At which strain along [001] under uniaxial stress does the uniaxial stress of Pd3Pt5Si8 (Pm) come to 2.9 GPa, within 0.3 GPa? The question is addressed by calculations with PET-OMAD-S, carried out in UPET. Because the runs were restricted to -2, -1, +1 and +2 %, intermediate settings are not considered here.

A first calculation is made at +1 % and gives 1.5 GPa. Given that more stretching needs more tensile stress, and that the present value is too low, the setting +2 % follows. Its result is 3.0 GPa. With this value inside the tolerance, no further runs are needed.